# Tuning the surface energy of ScGaN2 (P3m1) through the thickness of a film with (11-20) faces

Which thickness of a film with (11-20) faces gives ScGaN2 (P3m1) a surface energy of 1.285 J/m²? We accept any result within 0.007 J/m². To find out, we run PET-OMat-S calculations in UPET 0.3.1. Keep in mind that only a few settings are available. They are 5.1, 6.8, 8.5 and 10.2 Å.

Our starting point is 5.1 Å. There the calculation gives 1.415 J/m². The first run sat at one end of the range of settings, and its result came out too high. That leaves settings on one side only. The next run, at 6.8 Å, gives 1.313 J/m². The result got closer to the target. It still has not reached it. We go on to 8.5 Å and get 1.306 J/m². The direction was correct, but the step was too small. So we try 10.2 Å. The result is 1.281 J/m². The result is close enough to the target of 1.285 J/m². We can stop the search now.